**The pressure required for a prescribed density in Ni2Ge (P6_3/mmc)**

At which pressure does Ni2Ge (P6_3/mmc) attain a density of 9.03 g/cm³ within 0.02 g/cm³? I address this question with SevenNet-0 in SevenNet. Calculations were feasible at 0, 3, 6 and 9 GPa and at no other setting.

I start at 0 GPa and obtain 8.87 g/cm³. At this point my result was too low. It is known that pressure raises the density, so the next setting I chose was 6 GPa, and it yielded 9.17 g/cm³. The last two runs, joined by a straight line, put the target at roughly 3.2 GPa. At 3 GPa, the nearest available setting, I find 9.02 g/cm³. This is close enough to 9.03 g/cm³ to meet the tolerance, and I stopped there.